## Selecting from crystals that contain platinum by longitudinal speed of sound

Among 12 crystals that contain platinum, one with a longitudinal speed of sound of 4.518 km/s, within 0.040 km/s, is sought. Candidates are calculated one at a time with MACE-MPA-0 in MACE.

For each candidate, the mean nearest-neighbour distance is known from earlier calculations:

<table>
<tr><th>candidate</th><th>structure</th><th>mean nearest-neighbour distance (Å)</th></tr>
<tr><td>ZrTi2PtSi4</td><td>Pm</td><td>2.49</td></tr>
<tr><td>CoNi5Pt2</td><td>Immm</td><td>2.58</td></tr>
<tr><td>Al3NiCuPt</td><td>Amm2</td><td>2.52</td></tr>
<tr><td>Co7PtSiGe7</td><td>Cm</td><td>2.34</td></tr>
<tr><td>Y4Pt4GeSn3</td><td>P-43m</td><td>2.85</td></tr>
<tr><td>CoCuPt2</td><td>Pmmm</td><td>2.66</td></tr>
<tr><td>Ti2Co3Pt3</td><td>R-3m</td><td>2.67</td></tr>
<tr><td>Ta3Pt</td><td>Pm-3n</td><td>2.65</td></tr>
<tr><td>Pt2Ru2Si3Ge</td><td>Pm</td><td>2.42</td></tr>
<tr><td>CoPtSiGe</td><td>Pmn2_1</td><td>2.37</td></tr>
<tr><td>HfPtSi</td><td>half-Heusler</td><td>2.64</td></tr>
<tr><td>Nb2FePt3</td><td>R-3m</td><td>2.66</td></tr>
</table>

The choice is guided by earlier results for crystals that contain platinum: where the mean nearest-neighbour distance is larger, values of longitudinal speed of sound are mostly lower. The search starts with Y4Pt4GeSn3: 3.139 km/s. That is too low, so a crystal with a smaller mean nearest-neighbour distance comes next: Al3NiCuPt, with 2.52 Å. It gives 4.983 km/s. By a straight line through the last two points, the target lies at a mean nearest-neighbour distance near 2.60 Å. The closest candidate left, CoNi5Pt2 at 2.58 Å, yields 5.282 km/s. The result for CoNi5Pt2 moved away from the target, against the rule of thumb, so the mean nearest-neighbour distance is not all that counts. The search goes on. Since the value exceeds the target, the next candidate should have a larger mean nearest-neighbour distance. This is CoCuPt2, at 2.66 Å, which yields 4.538 km/s. This crystal is the one looked for, found after four runs.